Search over share of Se replaced by S for NbW3Te4Se4 (Pm): the formation energy should come to -0.4012 eV/atom within 0.0080 eV/atom. Calculations: PBE+D3(BJ), VASP 6.6.1. The available settings are 0, 25, 50, 75 and 100 %, and no runs can be made at other values.

Run 1 at 75 % yields -0.4914 eV/atom. This is too low, but one point gives no direction. Trying 100 %, which gives -0.5288 eV/atom. Drawing a straight line through the last two results gives about 15 %. 25 % is the nearest setting and yields -0.4017 eV/atom. That is near enough to -0.4012 eV/atom, so the search ends after three runs.

The runs described so far, in the order they were made:

| share replaced (%) | formation energy (eV/atom) |
|---|---|
| 75 | -0.4914 |
| 100 | -0.5288 |
| 25 | -0.4017 |